# The pressure at which GaIn2As3 (Cmcm) reaches a given lattice parameter a

The runs below search for the pressure that gives GaIn2As3 (Cmcm) a lattice parameter a of 4.25 Å, allowing 0.02 Å either way. They were done with PBEsol in VASP. The data set contains runs for 0, 1, 2, 3 and 4 GPa, and for no other settings.

The first setting tried is 0 GPa, and the result is 4.36 Å.

At this point the value is too high. The search continues on the side given by the fact that pressure usually shortens the lattice parameters, which leads to 1 GPa and a result of 4.31 Å.

A straight line through the last two runs reaches the target at about 2.2 GPa. The nearest available setting is 2 GPa, which gives 4.25 Å.

Since this falls within the tolerance, the search is complete.